We seek the biaxial strain in the (001) plane at which TiTaSiGe (Pmmm) has a density of 8.671 g/cm³, to within 0.010 g/cm³, and determine it with PBEsol calculations in VASP 6.6.1. Calculations are available only at the following settings: 0, +0.75, +1.5 and +2.25 %.

The first run, at 0 %, gives 8.874 g/cm³. The value so far is too high. Since stretching a crystal usually lowers its density, the next setting lies on the side that corrects this, and it is +0.75 %. It gives 8.804 g/cm³. A straight line through the last two runs reaches the target at about +2.18 %. The nearest setting available is +2.25 %, which gives 8.671 g/cm³. With this result inside the tolerance, the search is complete. It took three runs.

The table below lists every run described above, in the order in which it was made.

```
strain (%),density (g/cm³)
0,8.874
0.75,8.804
2.25,8.671
```